For Si3Ge3N8 (P-6), the strain along [1-100] under uniaxial stress that brings the band gap to 3.035 eV within 0.010 eV was sought through calculations with PBE in CP2K. Relaxation of the crystal structures had been carried out with PBEsol before these calculations. Only the values -1.5, 0, +1.5 and +3 % can be sampled in the calculations.

The calculation at 0 %, the first of the series, gave 3.134 eV. As the value was too high and the direction of change was not yet known, a second run was made at +3 %. It gave 2.907 eV. According to a straight line through the two latest results, the target lies at about +1.3 %. At +1.5 %, the nearest possible setting, 3.037 eV was obtained. The value agrees with the target of 3.035 eV within the tolerance, and the search was therefore stopped after three runs.